Using r2SCAN+rVV10 in the unnamed code, I look for the biaxial strain in the (11-20) plane at which GaAlN2 (P3m1) reaches a density of 4.84 g/cm³, within 0.01 g/cm³. I can run calculations only at the following settings: -3, -2, -1 and 0 %.

I start at −3 % and obtain 4.97 g/cm³. Result so far: too high. It is known that stretching a crystal usually lowers its density, which points to −2 %. That run gives 4.90 g/cm³. The linear estimate from the last two runs is about −1.1 %. I run the closest setting, −1 %, and get 4.84 g/cm³. The value is close enough to 4.84 g/cm³, so I end the search after three runs.